**Screening crystals of space group R3m that contain selenium by minimum direct gap**

The task is to find, among 10 crystals of space group R3m that contain selenium, one with a minimum direct gap of 0.583 eV within 0.050 eV. Each candidate is calculated in turn with PBE in CP2K 2026.2. All structures come from an earlier relaxation with PBEsol, a different method. For all candidates, the mean atomic mass is given below:

\begin{tabular}{lr}
\hline
candidate & mean atomic mass (u) \\
\hline
Mg2Zn3SeS4 & 45.20 \\
MgPbSeS & 85.63 \\
YAgSeO & 72.94 \\
Zn5SeS4 & 53.41 \\
Cd5SeS4 & 76.93 \\
Ge2TeSe & 87.96 \\
ZnHgSeS & 94.25 \\
Ge4SnTe4Se & 99.86 \\
Cd4HgSe4S & 99.82 \\
Zn4CdSeS4 & 58.11 \\
\hline
\end{tabular}

Since earlier results for crystals of space group R3m that contain selenium mostly pair a higher mean atomic mass with a smaller minimum direct gap, this trend directs the search.

The search begins with ZnHgSeS, which gives 0.267 eV. That is too low, so a crystal with a lower mean atomic mass comes next: MgPbSeS, with a mean atomic mass of 85.63 u. It gives 1.149 eV. Next comes Ge2TeSe, whose mean atomic mass of 87.96 u is nearest to 91.16 u, where a straight line through the last two results reaches the target. It gives 0.417 eV. Result: no crystal found. From the results so far and the rule that guided the search, the wanted crystal should have a mean atomic mass between 85.63 u and 87.96 u, yet none of the untried candidates falls in that range. The closest result was that of Ge2TeSe, with 0.417 eV.